Which of 16 crystals of space group Pmmm has a formation energy of -1.66 eV/atom, within 0.10 eV/atom? To find out, we calculate the formation energy with MACE-MPA-0 in MACE, one candidate at a time.

From previous calculations, the candidates have these values of mean nearest-neighbour distance:

| candidate | mean nearest-neighbour distance (Å) |
|---|---|
| TiSnO4 | 2.01 |
| Ti4TaNb2Al9 | 2.80 |
| Ca3MgO4 | 2.31 |
| Ta3W5 | 2.78 |
| MnNiPdPt | 2.68 |
| Ti2AlCu | 2.73 |
| ZrTi3N4 | 2.13 |
| ZrHfNb2N4 | 2.22 |
| TiNbAl2 | 2.78 |
| SiGeSn6O16 | 1.95 |
| MnGe3S4 | 2.65 |
| Fe3Ni5Pt3Ir | 2.56 |
| Fe2CoNi | 2.52 |
| Co2Ni4PdPt | 2.58 |
| Ni5Cu4Pd3Sn4 | 2.69 |
| YCd4SbS3O | 2.53 |

Past results for crystals of space group Pmmm point the way, since a larger mean nearest-neighbour distance in these crystals has mostly come with a higher formation energy. We start with Fe2CoNi, which comes out at 0.00 eV/atom. That is too high, so the next pick has a smaller mean nearest-neighbour distance: TiSnO4, at 2.01 Å. It gives -2.47 eV/atom. A linear estimate from the last two results points to a mean nearest-neighbour distance near 2.18 Å. Of those still untested, ZrHfNb2N4 is closest at 2.22 Å, and it comes out at -1.37 eV/atom. A straight line through the last two results puts the target at a mean nearest-neighbour distance of about 2.16 Å. Of the crystals left, ZrTi3N4 comes closest, at 2.13 Å, and it gives -1.72 eV/atom. After four runs, ZrTi3N4 hits the target with -1.72 eV/atom.